The aim is to find the share of As replaced by P at which InAs (zinc blende) has a volume per atom of 27.5 Å³, within 0.2 Å³. Each run is a MACE-MPA-0 calculation in MACE. The choice of setting is restricted to 0, 25, 50, 75 and 100 %.

Starting at 50 % gives 28.1 Å³. The value is too high, and a single point gives no direction. A second run at 100 % gives 26.7 Å³.

From the last two runs, a linear estimate gives roughly 71 %. The closest setting that can be used is 75 %. It yields 27.4 Å³. That meets the target of 27.5 Å³. Search complete.